# A search among crystals that contain cobalt for a prescribed Debye temperature

The aim is to identify, from 10 crystals that contain cobalt, a crystal whose Debye temperature equals 458 K with a tolerance of 10 K. Candidates are calculated one after another with PET-OMat-S in UPET.

For each candidate, the mean nearest-neighbour distance is already available from earlier calculations and is reported below.

<table>
<tr><th>candidate</th><th>mean nearest-neighbour distance (Å)</th></tr>
<tr><td>LaMnCoGe2 (I-4m2)</td><td>2.5865</td></tr>
<tr><td>Co3PdSi4 (R3)</td><td>2.3445</td></tr>
<tr><td>FeCo3Si3Ge (R3)</td><td>2.3155</td></tr>
<tr><td>Fe3CoNi5Pt3 (Pmmm)</td><td>2.5286</td></tr>
<tr><td>CoCuSe2 (P3m1)</td><td>2.3274</td></tr>
<tr><td>Li2CoCuO4 (I-4m2)</td><td>1.9482</td></tr>
<tr><td>Co4NiCu2Ir (P2/m)</td><td>2.5167</td></tr>
<tr><td>FeCoNi2 (Pmma)</td><td>2.4821</td></tr>
<tr><td>CoW2Si (F-43m)</td><td>2.6273</td></tr>
<tr><td>LaNbCoAu (Amm2)</td><td>2.6617</td></tr>
</table>

The choice of candidates is guided by the observation, from earlier results for crystals that contain cobalt, that a larger mean nearest-neighbour distance tends to coincide with a lower Debye temperature. The first candidate, LaMnCoGe2, gives a Debye temperature of 330 K. Since the result lies below the target, the next candidate should have a smaller mean nearest-neighbour distance. The choice is Co3PdSi4 (2.3445 Å), giving 503 K. The last two results, joined by a straight line, point to a mean nearest-neighbour distance of about 2.4074 Å. Among the candidates left, FeCoNi2 is nearest, with 2.4821 Å, and gives 486 K. The result is above the target, so Co4NiCu2Ir, with a larger mean nearest-neighbour distance of 2.5167 Å, is calculated next and gives 406 K. On the basis of the results obtained and the rule guiding the search, the sought crystal is expected to have a mean nearest-neighbour distance between 2.4821 Å and 2.5167 Å. None of the remaining untested candidates falls within this interval, and the search therefore ends without a match after four runs. The closest result was obtained for FeCoNi2, at 486 K.